The question here is which of 10 crystals of the Cu3Au type has a lattice parameter a of 3.8070 Å, to within 0.0100 Å. We calculate the lattice parameter a for one candidate at a time with MEAM in LAMMPS 22 Jul 2025. For every candidate, the mean atomic mass is known in advance and is listed below.

| candidate | mean atomic mass (u) |
|---|---|
| CuPd3 | 95.70 |
| FePt3 | 160.27 |
| Fe3Pt | 90.65 |
| TiCo3 | 56.17 |
| Fe3Pd | 68.49 |
| FeNi3 | 57.98 |
| VPt3 | 159.05 |
| Al3Co | 34.97 |
| Zr3Cu | 84.30 |
| Fe3Ni | 56.56 |

Previous results for crystals of the Cu3Au type point to a trend: a higher mean atomic mass mostly comes with a larger lattice parameter a. The search follows this trend.

We start with VPt3, which gives 3.8646 Å.

Too high, then, so we look for a lower mean atomic mass and pick CuPd3 (95.70 u). The result is 3.8072 Å.

This crystal is the one sought, which ends the search after two runs.